Problem: at which strain along [001] under uniaxial stress does the minimum direct gap of ScGaO3 (Pnma) reach 4.764 eV, to within 0.009 eV? This is answered by calculations with r2SCAN in VASP 6.6.1. The geometries used here come from relaxations with PBE. Restrict the search to -1.5, -0.75, 0, +0.75 and +1.5 %, since these are the only settings at which runs can be carried out.

A first calculation at −1.5 % yields 4.858 eV. The first run, at the outermost setting, gave a value that is too high. With that, the search can only move in one direction. Next comes −0.75 %, with a result of 4.815 eV.

A straight line through the two latest results meets the target near +0.14 %, so the next run is at 0 %: 4.770 eV. That is close enough to the target, so we stop here.